Out of 12 films with (110) faces that contain nitrogen, we want one whose density of states near the Fermi level comes to 0.13 states/eV per atom, with a tolerance of 0.03 states/eV per atom. The density of states near the Fermi level is computed with PBEsol in VASP, one candidate after another.

Earlier calculations give the mean nearest-neighbour distance for each of the candidates, as listed below.

```
candidate       crystal structure                    film  mean nearest-neighbour distance (Å)
Ti2N(110)                I4_1/amd                   5.8 Å                                 1.97
TiN(110)                rock salt                  10.4 Å                                 2.04
SrCaN(110)                   P2/m                  12.6 Å                                 2.40
TaMo2SbN2(110)               P4mm                   4.4 Å                                 2.04
Ga2In3N5(110)                   –  8 Å, Ga at the surface                                 2.15
Hf2CN(110)                 P4/mmm                   9.1 Å                                 2.20
MgTa2ZnN4(110)                  –  9 Å, Zn at the surface                                 2.11
GdN(110)                rock salt                   8.7 Å                                 2.33
Nb2CN(110)                 P4/mmm                   6.6 Å                                 2.13
CrN(110)                rock salt                   4.3 Å                                 1.98
Hf3C2N(110)                I4/mmm                   4.6 Å                                 2.19
MgTaN2(110)                P4/mmm                   6.5 Å                                 2.10
```

For films with (110) faces that contain nitrogen, earlier results suggest that the mean nearest-neighbour distance and the density of states near the Fermi level move in opposite directions: a larger mean nearest-neighbour distance mostly means a lower density of states near the Fermi level. The choice of candidate follows this rule. Our first candidate, Ti2N(110), gives a density of states near the Fermi level of 0.99 states/eV per atom. Since the result is too high, the next candidate should have a larger mean nearest-neighbour distance. We take GdN(110) (2.33 Å) and get 0.16 states/eV per atom. Its value is close enough to 0.13 states/eV per atom, which makes it the crystal we wanted. The search took two runs.